We want to know at which biaxial strain in the (001) plane the strain normal to the plane of AuTe2I (Pmma) comes to -2.19 %, give or take 0.20 %. The calculations were done with r2SCAN in the unnamed code. Keep in mind that we can run it at -2.4, -1.2, +1.2 and +2.4 %, and at no other setting.

I started at -2.4 %, which gave 2.44 %. The value so far is too high. Since a crystal that is stretched in a plane usually gets thinner across it, the next setting belongs on the side that corrects this, so I tried -1.2 %, which gives 1.19 %.

A linear estimate from the last two runs gives about +2.0 %. The next run was therefore at +2.4 %, the nearest available setting, with a result of -2.17 %. That meets the target within the tolerance, so there was no need to go further. In all, the search used three runs.

For reference, this is the full list of runs, in the same order as they were carried out.

| strain (%) | normal strain (%) |
|---|---|
| -2.4 | 2.44 |
| -1.2 | 1.19 |
| 2.4 | -2.17 |